To find which of 10 crystals of space group P3m1 reaches a density of states near the Fermi level of 0.98 states/eV per atom within 0.03 states/eV per atom, the candidates are calculated in turn with LDA+SOC in VASP. The calculations start from structures that were relaxed earlier with r2SCAN. The candidates are listed below together with their mean atomic mass, which does not need to be calculated.

```
candidate	mean atomic mass (u)
Ti3Cu5Mo2	65.32
TiMo2SiC4	39.49
HfCuN2	67.51
HfMnN2	65.36
Nb4MoCN4	53.56
TaNb4CN4	62.06
Ti3Ta2Cu5	82.32
TaMo2SiC4	56.12
HfMo2SiC4	55.81
VMo2SiC4	39.87
```

Earlier results for crystals of space group P3m1 show that those with a higher mean atomic mass mostly have a higher density of states near the Fermi level. The next candidate is chosen with this in mind.

The search begins with Nb4MoCN4, which gives 0.24 states/eV per atom. The last result falls short of the target, so Ti3Ta2Cu5 is calculated next, with a higher mean atomic mass of 82.32 u. It gives 1.00 states/eV per atom. With this result inside the tolerance, the crystal is identified, and the workflow stops after two runs.